The aim is to find the pressure at which the volume per atom of ScGaN2 (R-3m) reaches 9.6 Å³, within 0.1 Å³, using PBEsol calculations in Quantum ESPRESSO. At present, the calculations can be carried out at 0, 4, 8 and 16 GPa only.

The search begins at 0 GPa, which gives 10.3 Å³. The value so far is too high. Because pressure lowers the volume per atom, the next run uses 8 GPa, which gives 9.9 Å³. Using a straight line through the two latest results gives about 14.0 GPa, and the run at 16 GPa, the nearest setting, gives 9.6 Å³. The search is complete after three runs, since the value meets the tolerance.